**Effective electron mass across crystals that contain chlorine: finding a crystal with a set value**

Using tblite 0.8.0 and GFN1-xTB, the effective electron mass of 12 crystals that contain chlorine is calculated candidate by candidate until one reaches 0.74 mₑ within 0.01 mₑ. From earlier calculations we already have the band gap for every candidate:

\begin{tabular}{lr}
\hline
candidate & band gap (eV) \\
\hline
Ag4Br3Cl (Pm-3m) & 1.65 \\
CuAg3Cl4 (R-3m) & 0.79 \\
AgCl (rock salt) & 1.88 \\
Cu3AgCl4 (P-43m) & 1.73 \\
Cu6BrCl5 (P31m) & 1.85 \\
Ag4Br3Cl (P-43m) & 2.62 \\
Ag3AuCl4 (P-43m) & 1.89 \\
CuAgCl2 (P3m1) & 1.69 \\
ZnAg6Cl8 (Fm-3m) & 2.06 \\
NaAg3Cl4 (P-43m) & 3.15 \\
Ag3BrCl2 (Immm) & 1.73 \\
Cu5AuCl6 (R3) & 0.98 \\
\hline
\end{tabular}

To guide the choice, we use a trend from earlier results for crystals that contain chlorine: those with a larger band gap mostly have a larger effective electron mass. We begin with CuAgCl2 and obtain 0.69 mₑ. To bring the value up, the next candidate has a larger band gap: Cu6BrCl5 (1.85 eV). It returns 0.39 mₑ. For Cu6BrCl5, the outcome runs against the tendency, so band gap does not account for everything. The search goes on. As the value falls short of the target, the next candidate should have a larger band gap. This is Ag4Br3Cl (P-43m), at 2.62 eV, which gives 0.74 mₑ. This is the crystal we were looking for, so the search ends.